**Finding the biaxial strain in the (0001) plane that gives V4AlC3 (P6_3/mmc) a wanted density of states near the Fermi level**

This entry determines, by LAK calculations in VASP 6.6.1, the biaxial strain in the (0001) plane at which V4AlC3 (P6_3/mmc) attains a density of states near the Fermi level of 0.437 states/eV per atom within 0.007 states/eV per atom. The structures used here had been relaxed beforehand with PBE, not with the method of the calculations themselves. The available settings are limited to 0, +1.5, +3 and +4.5 %. No other settings can be run.

At 0 % the result is 0.403 states/eV per atom. I began at an extreme setting, and the value came out too low. That leaves the settings on a single side, and of these I take +3 % next. The result is 0.478 states/eV per atom.

The linear estimate through the last two points is +1.4 %. Taking the nearest available setting, +1.5 %, I obtain 0.434 states/eV per atom. This is within the tolerance, so I stop here.

The following table collects the runs I have described, kept in the order I ran them.

```
strain (%)	DOS within 0.4 eV of the Fermi level (states/eV per atom)
0	0.403
3	0.478
1.5	0.434
```